Among 10 crystals with the half-Heusler structure, we look for one with an effective electron mass of 0.7 mₑ, within 0.1 mₑ, calculating the effective electron mass with PBEsol in VASP for one candidate at a time.

The following table collects the minimum direct gap for each candidate, as obtained in earlier calculations.

```
candidate  minimum direct gap (eV)
LiZnSb                         0.8
ZrPdSn                         1.0
VCoSn                          1.2
HfGaAu                         0.9
YPtSb                          0.4
TaAlPt                         0.6
ZrIrSb                         1.8
NbTlPt                         0.7
NbCoPb                         1.3
NbGaPt                         0.5
```

In earlier results for crystals with the half-Heusler structure, candidates with a larger minimum direct gap mostly also had a larger effective electron mass, so we let the minimum direct gap steer the search. First in line is LiZnSb. Its effective electron mass is 0.1 mₑ. This is too low, so we turn to a crystal with a larger minimum direct gap: NbCoPb, whose minimum direct gap is 1.3 eV. It gives 1.3 mₑ. The last two results, joined by a straight line, suggest a minimum direct gap of about 1.1 eV. Among the remaining crystals, VCoSn with 1.2 eV is closest. Its result is 0.4 mₑ. Our results, together with the rule that guided the search, narrow the minimum direct gap of the wanted crystal to a window from 1.2 eV to 1.3 eV. No untried candidate lies in that window, so the search ends here after three runs. The closest result was 0.4 mₑ for VCoSn.